The question considered here is which biaxial strain in the (0001) plane gives Al5As4P (R3m) a density of 3.449 g/cm³, to within 0.005 g/cm³. It is answered with PBEsol calculations carried out in VASP 6.6.1. The set of settings at which calculations were possible is limited to -1, -0.5, 0, +0.5 and +1 %.

The search begins at +0.5 %, where the value obtained is 3.425 g/cm³. The value obtained so far is too low. Since stretching a crystal usually lowers its density, the next run uses 0 %, which gives 3.450 g/cm³. This lies within the tolerance around the target of 3.449 g/cm³, and the search ends after two runs.